### Finding the strain along [001] under uniaxial stress that gives MnTeSe (P2_1/c) a chosen uniaxial stress

The aim is to find the strain along [001] under uniaxial stress at which MnTeSe (P2_1/c) has a uniaxial stress of 2.51 GPa, within 0.40 GPa. The runs were made with PET-OMat-S in UPET. For this question the available settings are -2.4, -1.2, +1.2 and +2.4 %. No other values can be computed.

At -1.2 %, the first run yields -2.11 GPa. Here the value is too low, and more stretching needs more tensile stress. This points to +1.2 % as the next setting, which yields 1.71 GPa. The result approached the target but fell short, so the search continues at +2.4 %, which gives 3.46 GPa. Between +1.2 % and +2.4 %, two neighbouring settings, the result passes the target of 2.51 GPa, yet neither run lands within the tolerance. The best available setting is +1.2 %, which gives 1.71 GPa. Joining the two results with a straight line suggests about +1.7 %.